We want to know the pressure at which CuSe (P6_3/mmc) has a lattice parameter c of 16.78 Å, to within 0.04 Å. The runs below were done with PBEsol in VASP 6.6.1. Calculations are available only at the following settings: 0, 2.5, 5 and 10 GPa.

Starting at 0 GPa, we obtain 17.19 Å.

We know that pressure usually shortens the lattice parameters. With the value too high, the next run uses 5 GPa and gives 16.77 Å. Since this is within the tolerance, the search is complete.